We want the biaxial strain in the (001) plane at which HfVO4 (Pc) has a density of 7.89 g/cm³, to within 0.01 g/cm³. The runs use r2SCAN in VASP. The available settings are -3, -2, -1 and 0 %. There are no runs at any other setting.

Starting point: 0 %, which gives 7.72 g/cm³. Current value: too low. The physics says that stretching a crystal usually lowers its density, so the next setting is −1 %, and it yields 7.80 g/cm³. A straight line through the last two runs reaches the target at about −2.1 %. The nearest available setting is −2 %, which gives 7.89 g/cm³. Inside the tolerance. The search finishes after three runs.